For Zn3Te2Se (P3m1), the aim is to find the biaxial strain in the (0001) plane at which the strain normal to the plane comes to -1.10 % within 0.10 %. Calculations with PBEsol, carried out in VASP, settle the matter. Runs are possible at no settings other than -2, -1, +1 and +2 %, so the question can be answered only to within the spacing of this set.

The first run, at +1 %, gives -0.57 %.
It is known that a crystal that is stretched in a plane usually gets thinner across it. With the current value too high, this fixes the side on which the search must continue, and the run with +2 % returned -1.12 %.
The result falls within the tolerance of the target, and the search is complete after two runs.
Interpolating between the runs, one would reach exactly -1.10 % at about +1.96 %.